### Selection of crystals of three elements by minimum optical phonon frequency

Which of 12 crystals of three elements has a minimum optical phonon frequency of 118.0 cm⁻¹, within 5.0 cm⁻¹? The minimum optical phonon frequency is calculated for one candidate at a time with PET-OMAD-S in UPET. The bulk modulus of each candidate, known from earlier calculations, is listed below.

| candidate | structure | bulk modulus (GPa) |
|---|---|---|
| AlIn4P5 | Cm | 68 |
| Zn2HgSe3 | Imm2 | 58 |
| Ga2InSb3 | P3m1 | 45 |
| BaLiBi | P6_3/mmc | 27 |
| Li2InPd | F-43m | 65 |
| NbV4Mo | F-43m | 188 |
| HfTiN2 | P-6m2 | 243 |
| TiAlNi2 | Heusler | 164 |
| NbVO5 | Cc | 105 |
| TiNbAl4 | Amm2 | 109 |
| Na2Mg3Te4 | P-43m | 27 |
| HfNb3Si4 | Pmm2 | 156 |

The choice is guided by earlier results for crystals of three elements, in which the minimum optical phonon frequency is mostly higher where the bulk modulus is higher. Starting with NbV4Mo, the result is 164.1 cm⁻¹. The value is too high. TiNbAl4 is calculated next, because its bulk modulus of 109 GPa is lower. The result is 166.8 cm⁻¹. The result for TiNbAl4 moved away from the target, against the rule of thumb, so bulk modulus is not the only factor. To lower the result, Zn2HgSe3, with a lower bulk modulus of 58 GPa, is calculated next: 33.7 cm⁻¹. A straight line through the last two results puts the target at a bulk modulus of about 90 GPa. Of those left, NbVO5 comes nearest (105 GPa) and gives 118.8 cm⁻¹. This crystal meets the criterion, and the search concludes after four runs.